Among 8 films with (0001) faces, a crystal with an electron affinity of 2.05 eV within 0.05 eV is sought. The electron affinity is calculated for one candidate at a time, with revTPSS in VASP 6.6.1. The geometries used here were obtained from an earlier relaxation with PBEsol. For each candidate, the band gap has been obtained in earlier calculations. The values are as follows.

\begin{tabular}{lrrr}
\hline
candidate & crystal structure & film & band gap (eV) \\
\hline
Na3Sb(0001) & P6\_3/mmc & 14.2 Å & 0.7 \\
SiO2(0001) & – & 9 Å, O at the surface & 4.0 \\
MgSnO3(0001) & R-3 & 18.8 Å & 3.0 \\
SrCd2As2(0001) & P-3m1 & 7.3 Å & 0.5 \\
Si5Se2O8(0001) & – & 9 Å, Se at the surface & 2.7 \\
GeO2(0001) & P3\_121 & 5.7 Å & 2.4 \\
Si3N4(0001) & – & 7 Å, N at the surface & 2.1 \\
Si15Sb2N18(0001) & – & 7 Å, Sb at the surface & 1.6 \\
\hline
\end{tabular}

A trend is known from earlier results for films with (0001) faces: a larger band gap mostly goes with a larger electron affinity. It is applied here to guide the choice.

For GeO2(0001), the first candidate, an electron affinity of 5.83 eV is obtained. As the last value lies above the target, Na3Sb(0001), with a smaller band gap of 0.7 eV, follows. It yields 2.03 eV. This is the crystal that was looked for. The search is concluded after two runs.